At what strain along [0001] under uniaxial stress is the volume per atom of InP (wurtzite) equal to 25.06 Å³, within 0.03 Å³? LDA calculations in CP2K give the answer. Runs are possible only at the following settings: 0, +1.2, +2.4 and +3.6 %.

Starting at 0 % gives 24.89 Å³. The current value is too low. It is known that stretching a crystal usually gives it more volume. This points to +2.4 %, and the run there gives 25.22 Å³.

The last two results, joined by a straight line, hit the target at about +1.2 %. A run at +1.2 %, the nearest setting, gives 25.05 Å³. This is within the tolerance of the target, so the search ends.